For KLaSn2O6 (P4/mmm), we look for the pressure that gives a band gap of 2.822 eV (within 0.040 eV). Calculations with r2SCAN in VASP will tell us. We can only run the calculation at a fixed set of settings. These are 0, 2.5, 5, 7.5 and 10 GPa.

Our starting point is 0 GPa. There the value is 2.260 eV. We started at the extreme setting. The value was too low. So we can only move in one direction, and 5 GPa comes next. It gives 2.629 eV. A linear estimate gives about 7.6 GPa. We pick 7.5 GPa, the closest available setting. The run gives 2.804 eV. This is within the tolerance, and the search ends. In total we made three runs.

Below, each run appears once, in the order in which it was made.

```
pressure (GPa),band gap (eV)
0,2.260
5,2.629
7.5,2.804
```